Runs with PET-MAD-S 1.6 in UPET are used to find the biaxial strain in the (001) plane at which the in-plane stress of Co3NiSi8 (Cmmm) equals 2.409 GPa within 0.500 GPa. Calculations are available only at the following settings: -1.6, -0.8, +0.8 and +1.6 %.

We start at -0.8 % and obtain -2.556 GPa.

The value so far is too low. Since more stretching needs more tensile stress, the next run moves to +0.8 %, which gives 2.270 GPa.

The search is complete, since the result now meets the target of 2.409 GPa within the tolerance. It used two runs.